Finding which of the 14 crystals that contain magnesium has a formation energy of -0.479 eV/atom, within 0.100 eV/atom, meant calculating the candidates one after the other, which I did with PBE+D4 in CP2K.

For each candidate, the volume per atom is known from earlier calculations. Here they are:

| candidate | structure | volume per atom (Å³) |
|---|---|---|
| MgAuBi | P4/nmm | 23.893 |
| MgZnSe2 | R3m | 24.734 |
| MgO | P6_3/mmc | 11.421 |
| LiMg2Ag3 | P-3m1 | 17.430 |
| Rb4SrMgZn2F12 | I4/mmm | 16.140 |
| Na5Mg | P-62m | 33.842 |
| BaMgSe2 | R-3m | 27.419 |
| MgZnO2 | R3m | 12.258 |
| MgZn2Se3 | I-4m2 | 24.110 |
| Li2MgAg3 | P-3m1 | 16.441 |
| Mg3CdSe2S2 | Cm | 24.863 |
| RbKMg2F6 | Fm-3m | 13.836 |
| MgZn3CdTe5 | R3m | 30.596 |
| Mg4ZnCd3Te8 | R3m | 33.404 |

The choice was guided by earlier results for crystals that contain magnesium, where those with a larger volume per atom mostly also have a higher formation energy.

1. The search began with MgZn2Se3, at -0.858 eV/atom.
2. The value fell short, so I went on to BaMgSe2, whose volume per atom of 27.419 Å³ is larger. It came out at -1.560 eV/atom.
3. Contrary to the rule of thumb, BaMgSe2 took the value further from the target, which shows that the volume per atom does not decide everything. The search went on nonetheless. Since the result was below the target, I moved to Na5Mg, with a larger volume per atom of 33.842 Å³, and got 0.041 eV/atom.
4. On a straight line through the previous two points the target falls at a volume per atom of about 31.756 Å³. Taking the nearest candidate left, MgZn3CdTe5 (30.596 Å³), gave -0.463 eV/atom.

This is therefore the crystal the search was meant to find, reached after four runs.